The question was at which biaxial strain in the (001) plane the lattice thermal conductivity at 300 K of TiCoSb (half-Heusler) reached 22.1 W/(m K), within 0.2 W/(m K). I answered it with calculations using PET-MAD-S 1.6 in UPET. Only the settings -0.75, 0, +0.75 and +1.5 % were available for runs, so I could not check anything in between.

I started at 0 %, which gave 25.2 W/(m K).
This was too high. With only one result I could not tell which way to move, so the second run was at +1.5 %, giving 22.2 W/(m K).
That matched the target of 22.1 W/(m K) within the tolerance, so I stopped.